# Finding the shear strain between [100] and [001] that gives Al2AsP (P-4m2) the wanted minimum direct gap

This search concerns Al2AsP (P-4m2). We want the shear strain between [100] and [001] at which its minimum direct gap is 2.36 eV, within 0.01 eV. All runs use GLLB-SC in GPAW. Structure relaxation was a separate step. It used another method, PBE. The available settings are 0, +1.5, +3 and +4.5 %. No other values can be used.

First we calculate at +1.5 %. This gives 2.45 eV. The result is above the target. To find the direction, we run at +3 %. This gives 2.36 eV. That meets the target of 2.36 eV. No more runs are needed.